The question is which biaxial strain in the (11-20) plane brings the mean nearest-neighbour distance of Si2GeC3 (P6_3mc) to 1.8912 Å, within 0.0020 Å. Calculations with MACE-MPA-0 in MACE 0.3.16 answer it. Runs are possible only at -2.4, -1.6, -0.8 and 0 %.

Starting at 0 % yields 1.9139 Å. So far the result is too high. Since stretching a crystal usually moves its atoms apart, the next setting is -1.6 %. It gave 1.8918 Å. The value falls inside the tolerance. The search took two runs in all.